Among 10 films that contain iron, I searched for the one whose net spin moment per atom is 1.4 μB, with a tolerance of 0.1 μB. I calculated the net spin moment per atom for each candidate in turn using PBEsol in GPAW 26.7.0 with local orbitals. From earlier calculations, I already knew the density of states near the Fermi level of each candidate. These values are listed here:

| candidate | crystal structure | film | DOS within 0.2 eV of the Fermi level (states/eV per atom) |
|---|---|---|---|
| BaFe2As2(101) | I4/mmm | 3.7 Å | 0.699 |
| Fe3Sn(110) | Fm-3m | 4.2 Å | 0.924 |
| FeCo4(100) | C2/m | 3.6 Å | 1.151 |
| FeCo(100) | Cmmm | 5.6 Å | 1.143 |
| MnAl2Fe(110) | P4/mmm | 6.1 Å | 1.129 |
| FeCoPt2(110) | Pmmm | 8.7 Å | 0.973 |
| Fe5Co2(110) | C2/m | 3.8 Å | 1.045 |
| FeSb2(010) | Pnnm | 9.7 Å | 0.699 |
| FeCoB2(010) | Pmc2_1 | 7.8 Å | 0.785 |
| Fe5Ru2(110) | – | 14 Å, Ru at the surface | 1.102 |

Earlier results for films that contain iron show that those with a higher density of states near the Fermi level mostly have a larger net spin moment per atom. I used this to guide my choice.

For FeCoB2(010), the first candidate, I got a net spin moment per atom of 0.4 μB. Because the result was too low, I looked for a higher density of states near the Fermi level and chose FeCoPt2(110) at 0.973 states/eV per atom. I got 1.4 μB. I took this crystal as the answer, having made two runs.